# Which of the crystals that contain rhenium has the wanted density

Out of 11 crystals that contain rhenium, we want one whose density comes to 16.4 g/cm³, with a tolerance of 0.2 g/cm³. The density is computed with r2SCAN in GPAW 26.7.0, one candidate after another. Each candidate comes with a known mean atomic mass, listed below.

```
candidate,structure,mean atomic mass (u)
ReW7,P-4m2,184.14
ZrNbRe2,C2/m,139.14
ReW,CsCl type,185.03
AlAgRe2,P4/mmm,126.82
YRe2GeC,Cmcm,109.19
IrRe3,I4/mmm,187.71
ZrHfRe4,P6_3mc,169.09
GaAgRe2,P4/mmm,137.50
TaNbRe2,C2/m,161.57
ReW3,P4/mmm,184.43
ReW,Cmmm,185.03
```

We can use a trend from earlier results here. For crystals that contain rhenium, those with a higher mean atomic mass mostly also have a higher density.

The search begins with GaAgRe2. Its density is 15.2 g/cm³. That is too low, so we move to a crystal with a higher mean atomic mass: ZrNbRe2, at 139.14 u. It gives 13.8 g/cm³. The result for ZrNbRe2 breaks the rule of thumb, a reminder that the mean atomic mass is not the only factor. The search continues. To bring the result up, we choose TaNbRe2, whose mean atomic mass of 161.57 u is higher. Its result is 16.6 g/cm³. With this result, the crystal we were after has been found.